Ni3PdSi3Ge (Pm): finding the pressure that gives the wanted density

Goal: a density of 7.12 g/cm³ for Ni3PdSi3Ge (Pm), within 0.03 g/cm³, by adjusting the pressure. Calculations: PET-OMat-S, UPET. The only settings available for runs are 0, 4, 8, 12 and 16 GPa.

I began with 0 GPa and got 6.88 g/cm³.

The result so far is too low. Since pressure raises the density, I moved to 4 GPa, which gives 7.06 g/cm³.

Still short of the target in the same direction. At 12 GPa the result is 7.37 g/cm³.

Since 4 GPa and 12 GPa bracket the target, the next run is at 8 GPa, between them, giving 7.22 g/cm³.

The search ends without a match. The target of 7.12 g/cm³ lies between the results for 4 GPa and 8 GPa, which are neighbouring settings, but neither is within the tolerance. The closest is 4 GPa, with 7.06 g/cm³. A straight line between the two results reaches the target at about 5.5 GPa.

All runs mentioned so far, in the order I made them:

| pressure (GPa) | density (g/cm³) |
|---|---|
| 0 | 6.88 |
| 4 | 7.06 |
| 12 | 7.37 |
| 8 | 7.22 |